### Screening crystals that contain aluminium by minimum direct gap

The question is which of 12 crystals that contain aluminium has a minimum direct gap of 4.39 eV, to within 0.20 eV. We answer it with r2SCAN calculations in VASP, one candidate at a time. All crystal structures are relaxed beforehand with PBEsol.

For every candidate, the mean atomic mass is already known and appears in the following table.

\begin{tabular}{lrr}
\hline
candidate & structure & mean atomic mass (u) \\
\hline
Al5GaP6 & P31m & 33 \\
Y4AlInN6 & P3m1 & 48 \\
AlHO2 & Pnma & 15 \\
VAlO4 & I4\_1/a & 24 \\
AlPbS2F & P4/mmm & 63 \\
Al2Ga5SbAs6 & R3m & 70 \\
Al2GaSb3 & Imm2 & 81 \\
Al5GaN6 & P31m & 24 \\
Al5GaAs6 & Pmm2 & 55 \\
Al2O3 & P3\_121 & 20 \\
AlPO4 & P2\_1 & 20 \\
YSc2AlN4 & C2/m & 33 \\
\hline
\end{tabular}

Earlier results for crystals that contain aluminium show that those with a higher mean atomic mass mostly have a smaller minimum direct gap, and this trend guides the choice among the candidates.

We start with VAlO4, whose minimum direct gap comes out at 2.32 eV. This is too low, so we turn to a crystal with a lower mean atomic mass: Al2O3, with 20 u, gives 4.29 eV. With this result, the search finds the crystal that matches the target of 4.39 eV.